Finding the biaxial strain in the (001) plane that gives NaAlSi (P4/nmm) a target density

This search asks at which biaxial strain in the (001) plane the density of NaAlSi (P4/nmm) reaches 2.119 g/cm³, within 0.006 g/cm³. PET-OMat-S calculations in UPET answer it. For this question, the data set offers runs at -2, -1, 0, +1 and +2 % and nowhere else.

The first run, at 0 %, gives 2.057 g/cm³. The value so far is too low. Since stretching a crystal usually lowers its density, the search moves to -2 %, which gives 2.118 g/cm³. The result is close enough to the target, and no further run is needed.